This search goes through 8 crystals that contain zirconium, calculating one formation energy at a time with TPSS in VASP, until one comes within 0.10 eV/atom of -1.53 eV/atom.

Earlier calculations give the mean nearest-neighbour distance for every candidate, as shown in the following table.

```
candidate         structure  mean nearest-neighbour distance (Å)
ZrHfNb2N4              P3m1                                 2.24
ZrHfCo4               F-43m                                 2.54
ZrHfTi2N4            P4/mmm                                 2.20
SrZrO3     cubic perovskite                                 2.25
Zr2NbN3               P-3m1                                 2.26
ZrTiO4                P-4m2                                 2.00
Zr2Cd                I4/mmm                                 3.07
ZrNb2VN4               P3m1                                 2.19
```

In earlier results for crystals that contain zirconium, the mean nearest-neighbour distance and the formation energy mostly rise together, so a larger mean nearest-neighbour distance points to a higher formation energy. This guides the choice.

The first candidate is ZrTiO4, with a formation energy of -3.16 eV/atom. Since the result is below the target, we look for a larger mean nearest-neighbour distance. ZrHfCo4, at 2.54 Å, gives -0.34 eV/atom. The linear estimate from the last two results is a mean nearest-neighbour distance of about 2.31 Å. The closest remaining candidate is Zr2NbN3, with 2.26 Å, and it yields -1.56 eV/atom. The search ends here, as this crystal matches what we were looking for.